## Looking through crystals of space group I-4 for a given elastic constant C13

Among 9 crystals of space group I-4, I searched for one with an elastic constant C13 of 50.26 GPa, to within 3.00 GPa, calculating candidates one by one with PET-MAD-S 1.6 in UPET 0.3.1.

Earlier calculations give the following mean nearest-neighbour distance for the candidates:

| candidate | mean nearest-neighbour distance (Å) |
|---|---|
| Li2AlInSe4 | 2.4626 |
| AlCuSn2P4 | 2.3608 |
| YGaAg2H8 | 1.8175 |
| MgAg2GeSe4 | 2.4722 |
| Ti2VAlO8 | 1.8032 |
| ZnCu2SiS4 | 2.2105 |
| Si4PbC5 | 1.9258 |
| Al2HgTe4 | 2.6673 |
| HgAl2Se4 | 2.4429 |

Earlier results for crystals of space group I-4 show that those with a larger mean nearest-neighbour distance mostly have a lower elastic constant C13. I use this to guide the choice.

For Ti2VAlO8, the first candidate, I get 104.43 GPa.

To bring the value down I go to a larger mean nearest-neighbour distance: AlCuSn2P4 at 2.3608 Å gives 56.50 GPa.

The last two results define a straight line that reaches the target at a mean nearest-neighbour distance of about 2.4334 Å. Of the candidates not yet calculated, HgAl2Se4 (2.4429 Å) is closest, and its result is 31.12 GPa.

The search did not reach 50.26 GPa. Based on what I have computed and on the rule behind the search, the mean nearest-neighbour distance should be somewhere between 2.3608 Å and 2.4429 Å. None of the untested candidates lies in that range. My closest result is 56.50 GPa, which I obtained for AlCuSn2P4.